In this example we wanted to know at which thickness of a film with (11-20) faces the electron affinity of Mg3HgSe2S2 (P3m1) reached 3.817 eV, within 0.030 eV. We answered this with r2SCAN calculations in GPAW. We could only run calculations at 4.1, 6.2, 8.3 and 10.4 Å, so we limited the search to these settings.

Our first run was at 6.2 Å. It gave 3.620 eV. That was too low. To learn which way the value changed, we ran a second calculation at 4.1 Å, which gave 3.314 eV.

The value moved in the wrong direction, so the next run was on the other side, at 8.3 Å. It gave 3.799 eV. That was close enough, and the search ended here.

The table below lists all the runs described above, in the order in which they were made.

\begin{tabular}{lr}
\hline
thickness (Å) & electron affinity (eV) \\
\hline
6.2 & 3.620 \\
4.1 & 3.314 \\
8.3 & 3.799 \\
\hline
\end{tabular}